## Selection among crystals that contain yttrium by minimum direct gap

The search covers 12 crystals that contain yttrium. Its aim is a minimum direct gap of 0.38 eV, within 0.08 eV. Each step is one calculation with PBEsol in the unnamed plane-wave code. The formation energy of every candidate is known from earlier calculations. It is listed below.

\begin{tabular}{lr}
\hline
candidate & formation energy (eV/atom) \\
\hline
YSc3InN5 (Imm2) & -1.53 \\
YS2 (C2/m) & -1.82 \\
Y3In2N5 (Immm) & -1.02 \\
Y3Sc2InN6 (C2/m) & -1.52 \\
YTaO4 (P4/nbm) & -3.32 \\
Y2InCu3O6 (C2/m) & -1.97 \\
Y2ScAu3O6 (C2/m) & -2.26 \\
Y2BeAs2Te (P-6m2) & -0.80 \\
YSc3Al2N6 (C2/m) & -1.63 \\
YPtSb (half-Heusler) & -1.23 \\
YSc2In2N5 (R3m) & -1.09 \\
KY2CuS4 (Cmcm) & -1.73 \\
\hline
\end{tabular}

For crystals that contain yttrium, the formation energy and the minimum direct gap tend to move in opposite directions. A higher formation energy usually means a smaller minimum direct gap. The search uses this pattern.

1. Candidate one is KY2CuS4. The calculated value is 1.01 eV.
2. This is above the target. The next candidate should have a higher formation energy. The choice is YPtSb (-1.23 eV/atom), which gives 0.35 eV.

This result meets the target of 0.38 eV. The search ends with this crystal.